# Which of the crystals of three elements has the wanted formation energy

Among 12 crystals of three elements, which one has a formation energy of -1.88 eV/atom, within 0.10 eV/atom? To answer this, we calculate the formation energy with r2SCAN in GPAW, one candidate after another. The table gives the mean atomic mass of each candidate. These values are known in advance.

| candidate | structure | mean atomic mass (u) |
|---|---|---|
| HfWO4 | I4_1md | 71.1 |
| Zn2SeS | Cm | 60.4 |
| NbCo2Ag | Heusler | 79.7 |
| LuScOs4 | P6_3mc | 163.5 |
| Mg2Cd3Ag3 | P-6m2 | 88.7 |
| Ir3Te2Se4 | Cm | 127.5 |
| GeSn5C4 | Imm2 | 71.4 |
| Si3Ge2O10 | Imm2 | 26.0 |
| In2NiF4 | I4/mmm | 52.0 |
| Zr3TiSi4 | Pm | 54.2 |
| TaNb3P4 | Cc | 72.9 |
| CsSnF3 | cubic perovskite | 61.7 |

Earlier results suggest a rule that holds for crystals of three elements. Where the mean atomic mass is higher, the formation energy is mostly higher as well. We follow this rule in choosing candidates.

The first candidate is Si3Ge2O10. Its formation energy comes out as -2.39 eV/atom.

Too low. We move to a higher mean atomic mass and select In2NiF4, with 52.0 u. There the value is -1.91 eV/atom.

The search is complete after two runs. This is the crystal sought.